Selection of a crystal by ionisation energy from films that contain indium

We sought, among 9 films that contain indium, a crystal with an ionisation energy of 4.5 eV to within 0.1 eV. Candidates were calculated one after another with PBE using GPAW. The crystal structures had previously been relaxed with PBEsol.

For each candidate, the band gap is already available from earlier calculations and is given in the table below.

```
candidate         crystal structure                     film  band gap (eV)
AlIn2Sb2P(11-20)               P3m1                    8.7 Å           0.89
GaInS3(10-10)                   R32                    3.7 Å           1.90
InAlN2(11-20)                  P3m1                    8.3 Å           1.03
In2TeS(110)                  Pmn2_1                    7.8 Å           0.80
Ga2InAs2P(100)                I-4m2                    8.1 Å           0.90
AlGaInP3(010)                    Cm                    3.9 Å           1.98
Al4Ga3In2N9(010)                  –  14 Å, In at the surface           0.33
In2TlP3(11-20)                 P3m1                    6.3 Å           0.67
GaInSb2(100)                 Pmn2_1                    8.9 Å           1.00
```

Earlier results establish a tendency within films that contain indium: those with a larger band gap mostly have a higher ionisation energy. The candidates were chosen with this in mind.

We began with In2TlP3(11-20), for which the ionisation energy is 5.1 eV. The value lies above the target. The next candidate, Al4Ga3In2N9(010), has a smaller band gap of 0.33 eV and gives 4.5 eV. The result lies within the tolerance, and this crystal is therefore the one sought.